Using r2SCAN+rVV10 in VASP, we calculate the maximum zone-centre phonon frequency without LO shift of 10 crystals that contain boron one by one until one reaches 1053 cm⁻¹ within 30 cm⁻¹. Previous calculations supply the mean nearest-neighbour distance for each candidate, listed here.

| candidate | mean nearest-neighbour distance (Å) |
|---|---|
| B2PN (P-6m2) | 1.680 |
| BP (P6_3/mmc) | 1.847 |
| B2Te3 (R-3c) | 2.171 |
| BSb (P3m1) | 2.249 |
| BN (P-6m2) | 1.445 |
| B2O3 (R-3c) | 1.368 |
| InBPN (P-6m2) | 1.967 |
| MgAgBO3 (P6_3/mmc) | 1.694 |
| InBSbP (R3m) | 2.194 |
| BN (R3m) | 1.445 |

Among crystals that contain boron, a larger mean nearest-neighbour distance mostly goes with a lower maximum zone-centre phonon frequency without LO shift, according to earlier results. The search uses this to pick the next candidate.

The search starts with BSb and yields 591 cm⁻¹. Since the value lies below the target, we choose a smaller mean nearest-neighbour distance and calculate BP (1.847 Å), which gives 984 cm⁻¹. From a linear estimate, the target lies at a mean nearest-neighbour distance of about 1.776 Å. Among the candidates left, MgAgBO3 is closest with 1.694 Å, giving 1227 cm⁻¹. The screening stops at this point. For the target of 1053 cm⁻¹, the results so far and the guiding rule call for a mean nearest-neighbour distance between 1.694 Å and 1.847 Å. None of the candidates still untried lies in that interval. Of the crystals computed, BP comes closest, with 984 cm⁻¹.